For ZrTi3O8 (C2/m), we searched for the share of Ti replaced by Hf yielding a formation energy of -3.37 eV/atom within 0.02 eV/atom, with each run calculated at the PBE level in VASP 6.6.1. Runs can be carried out only at 0, 33.3, 66.7 and 100 %, with no intermediate settings.

We began at 33.3 %, which yields -3.24 eV/atom. With the value above the target and only one point available, we added a run at 100 %, which yields -3.51 eV/atom.

The linear estimate based on the last two runs is about 65 %, and the closest setting that can be used, 66.7 %, gives -3.37 eV/atom. This agrees with the target of -3.37 eV/atom within the tolerance, and the search therefore ends here.